We search for the biaxial strain in the (001) plane at which the volume per atom of Ni3Au3Sn2 (Pm) reaches 16.272 Å³ within 0.010 Å³, using PET-OMat-S calculations in UPET 0.3.1. The available settings are limited to -0.8, 0, +0.8 and +1.6 %.

A first run at 0 % gives a value of 16.174 Å³. So far the result is too low. From physics, stretching a crystal usually gives it more volume. This points to +1.6 %, and the run gives 16.353 Å³. A linear estimate from the last two runs places the target near +0.88 %. We run the closest available setting, +0.8 %, and obtain 16.266 Å³. The result meets the target of 16.272 Å³ within the tolerance, so the search stops after three runs.